**Selection of crystals of space group I4/mmm by formation energy**

The aim is to identify, among 10 crystals of space group I4/mmm, a crystal with a formation energy within 0.0600 eV/atom of −0.4760 eV/atom. The formation energy is obtained with PBEsol in VASP 6.6.1 for a single candidate at a time. The mean nearest-neighbour distance of each candidate, known from earlier calculations, is listed in the table below.

| candidate | mean nearest-neighbour distance (Å) |
|---|---|
| V2SeO2 | 2.16 |
| Li2Ag3 | 2.68 |
| Ca2HfSe4 | 2.62 |
| TiGe3 | 2.70 |
| Ta2VC3 | 2.13 |
| CaMo2As2 | 2.70 |
| SnPb2SeS2 | 2.92 |
| Zr4Bi4C | 2.68 |
| TaSi2 | 2.67 |
| Hf2Ti3N5 | 2.10 |

Within crystals of space group I4/mmm, earlier calculations show that a higher formation energy mostly accompanies a larger mean nearest-neighbour distance. Candidates are chosen with this in mind.

The first calculation concerns Ta2VC3, and the result is −0.5868 eV/atom. A larger mean nearest-neighbour distance is called for, as the last value was too low. For V2SeO2, with a mean nearest-neighbour distance of 2.16 Å, the calculation gives −1.5712 eV/atom. The calculation for V2SeO2 does not follow the rule of thumb, as the result moves away from the target. Other factors besides the mean nearest-neighbour distance are evidently involved, and further candidates are considered. As the result falls short of the target, the next candidate should have a larger mean nearest-neighbour distance. Ca2HfSe4, with 2.62 Å, gives −1.4494 eV/atom. The value lies below the target. The search therefore turns to SnPb2SeS2, whose mean nearest-neighbour distance of 2.92 Å is larger, and obtains −0.5142 eV/atom. Since this result is within the tolerance, the crystal in question is the one looked for.